### A scan over the strain along [100] under uniaxial stress to reach a wanted mean nearest-neighbour distance for Y5Mo2O12 (C2/m)

The question here is at which strain along [100] under uniaxial stress the mean nearest-neighbour distance of Y5Mo2O12 (C2/m) reaches 2.140 Å, within 0.001 Å. We answer it with SevenNet-0 calculations in SevenNet. Runs can be done at -1.5, 0, +1.5 and +3 %, but not at any setting in between or beyond.

We start at 0 % and get 2.135 Å.

The value we have is too low, and we know that stretching a crystal usually moves its atoms apart. That points us to +3 %. This run gives 2.140 Å.

That is close enough to the target of 2.140 Å, so the search ends after two runs.